The density of states near the Fermi level of YVSe2O2 (P-4m2) depends on the pressure. Target: 0.547 states/eV per atom, tolerance 0.020 states/eV per atom. Each run is a PBE calculation in Quantum ESPRESSO 7.5. The calculations cover 0, 1.5, 3 and 6 GPa. No other settings are available.

At 0 GPa, the first calculation gives 0.972 states/eV per atom. Run one was made at an extreme setting and came out too high. That leaves settings on one side only. 1.5 GPa is next, with a result of 0.787 states/eV per atom. The last two points, joined by a straight line, hit the target near 3.4 GPa. Next run: 3 GPa. Result: 0.678 states/eV per atom. By a straight line through the last two results, the target lies at about 4.8 GPa. Closest setting: 6 GPa. It gives 0.555 states/eV per atom. 0.555 states/eV per atom at 6 GPa is close enough to 0.547 states/eV per atom. The search ends after four runs.

The runs above are summarized in the table below, oldest first.

| pressure (GPa) | DOS within 0.2 eV of the Fermi level (states/eV per atom) |
|---|---|
| 0 | 0.972 |
| 1.5 | 0.787 |
| 3 | 0.678 |
| 6 | 0.555 |